We want to find the strain along [1-100] under uniaxial stress at which the minimum direct gap of TiSiC2 (P3m1) reaches 1.46 eV, within 0.01 eV. To answer this, we run r2SCAN calculations in VASP. For this question, results are available only for 0, +1.5, +3 and +4.5 %.

Our starting point is 0 %. There the result is 1.66 eV.

Too high at the first, end-of-range setting. That leaves settings on one side only. The next, +1.5 %, gives 1.57 eV.

If we draw a straight line through the last two results, it meets the target near +3.3 %. We therefore run at +3 %, the closest available setting, and obtain 1.49 eV.

Since the last step went the right way without going far enough, we take +4.5 %, further along. It yields 1.42 eV.

At this point the search stops. The results for +3 % and +4.5 %, two adjacent settings, enclose the target of 1.46 eV, but neither is within the tolerance, and no setting lies between them. Of the two, +3 % comes closest with 1.49 eV. Interpolating linearly, one would expect the target near +3.6 %.